Which of 11 crystals that contain silicon has a formation energy of -0.440 eV/atom, to within 0.040 eV/atom? We calculate the formation energy for one candidate at a time, using revPBE in the unnamed code. The volume per atom of every candidate is already known from earlier calculations, and the values are collected in the following table.

```
candidate	structure	volume per atom (Å³)
Lu2Ni3Si5	Ibam	14.94
SiSn	wurtzite	28.43
SiSn	NiAs type	23.25
CoSi2	fluorite	12.99
Si2Ge3Sn	Cm	24.85
SiSn	rock salt	22.93
Lu2Fe3Si5	Ibam	14.59
Nb2VSi6	C222	14.30
HfNb2Si6	C222	15.36
RuSi2	fluorite	15.40
Nb2CrSi6	C222	14.04
```

Among crystals that contain silicon, earlier results show that a larger volume per atom mostly goes with a higher formation energy. This trend helps us decide which candidate to try next. The search opens with SiSn (wurtzite), whose formation energy is 0.165 eV/atom. The value lies above the target, so the next candidate should have a smaller volume per atom. We take SiSn (NiAs type), with 23.25 Å³, and obtain 0.427 eV/atom. The step to SiSn (NiAs type) went against the rule of thumb and away from the target. The volume per atom alone does not settle the matter, so we go on. Since the result is too high, we choose CoSi2, whose volume per atom of 12.99 Å³ is smaller. The calculation gives -0.431 eV/atom. This crystal is therefore the one we were looking for.